The task here is to pick out, from 14 crystals of space group R-3m, one with a density of 3.119 g/cm³ to within 0.400 g/cm³. The density is calculated one crystal after another, using HSE06 in the unnamed code.

The candidates, with their mean atomic mass, which is known already:

| candidate | mean atomic mass (u) |
|---|---|
| VPbO2 | 72.53 |
| Au3Pt2 | 196.21 |
| Nb2GaC | 66.89 |
| CoPtO2 | 71.50 |
| Mg2InN | 44.36 |
| V2GaC | 45.90 |
| ScZrN2 | 41.05 |
| Ta3Mo2 | 146.95 |
| Sn4C3O | 65.86 |
| VSnO2 | 50.41 |
| ScSiO | 29.68 |
| SrReF6 | 48.48 |
| CoPdO2 | 49.34 |
| HfZn3Ga3 | 83.40 |

Among crystals of space group R-3m, a higher mean atomic mass has mostly gone with a higher density in earlier results, so the search uses that as a guide.

First candidate: VSnO2. Its density comes out at 6.169 g/cm³.

Too high. Going to a lower mean atomic mass, I picked ScSiO (29.68 u), which gives 3.377 g/cm³.

That is the one. Finished after two runs.